### Mean nearest-neighbour distance of GaInSeS (P-3m1) as a function of biaxial strain in the (0001) plane

The aim here is to find the biaxial strain in the (0001) plane at which GaInSeS (P-3m1) has a mean nearest-neighbour distance of 2.5437 Å, give or take 0.0020 Å. Each run uses PBE+D3(BJ) in VASP. The available settings are limited to 0, +1.2, +2.4 and +3.6 %.

The search opens with a run at 0 %. The result is 2.5103 Å. So far the result is too low, and stretching a crystal usually moves its atoms apart. That points to +1.2 %, and the run there gives 2.5219 Å. Using a straight line through the two latest runs, the estimate is about +3.5 %. The nearest setting available is +3.6 %. Result: 2.5438 Å. After three runs, the target is met at +3.6 %, where the result is 2.5438 Å.